Searching crystals that contain sulfur for a chosen band gap

We have 11 crystals that contain sulfur and want one whose band gap is 0.73 eV, plus or minus 0.10 eV. One candidate at a time, we calculate it with WC in Quantum ESPRESSO. The structures weren't relaxed again. They had been relaxed with PBE before.

The mean atomic mass of every candidate is known in advance, so here it is.

| candidate | structure | mean atomic mass (u) |
|---|---|---|
| Li6S2ICl | P4/mmm | 27 |
| KFeSeS | Cc | 51 |
| Mg5SeS4 | R3m | 33 |
| Zn5SeS4 | R3m | 53 |
| CuAu2TeS3I | Cm | 101 |
| Mg2TeS | P3m1 | 52 |
| InTlSeS | P4/mmm | 108 |
| Sr2PtS2O2 | Imm2 | 67 |
| NaMo3S3 | P6_3/m | 58 |
| Au4SeS | Amm2 | 150 |
| TlReS4 | I4_1/amd | 86 |

Earlier results for crystals that contain sulfur show that those with a higher mean atomic mass mostly have a smaller band gap. That gives us a way to choose the next candidate.

We start with InTlSeS, and its band gap comes out at 0.00 eV.

The value is below the target, so we move to CuAu2TeS3I, with its lower mean atomic mass of 101 u. It gives 0.55 eV.

The result is below the target, so we pick a crystal with a lower mean atomic mass, namely TlReS4 at 86 u, and get 0.77 eV.

That is within the tolerance, so this crystal is the one we were looking for, found after three runs.